### Determination of the biaxial strain in the (0001) plane at which AuSn (NiAs type) attains a prescribed density

The biaxial strain in the (0001) plane at which the density of AuSn (NiAs type) reaches 11.24 g/cm³, within 0.03 g/cm³, is determined from calculations with r2SCAN in GPAW. Runs can be carried out at -2, -1, 0, +1 and +2 % and at no other settings.

At 0 %, a value of 11.38 g/cm³ is obtained. Because stretching a crystal usually lowers its density, and the current value is too high, the search was moved to +2 %. There, 11.06 g/cm³ was obtained. The last two runs define a straight line that meets the target near +0.9 %. The closest setting that can be used is +1 %, which gives 11.22 g/cm³. This is within the tolerance of the target, 11.24 g/cm³, and the search was ended after three runs.

In the following table, every run described above is reported in the order of execution.

| strain (%) | density (g/cm³) |
|---|---|
| 0 | 11.38 |
| 2 | 11.06 |
| 1 | 11.22 |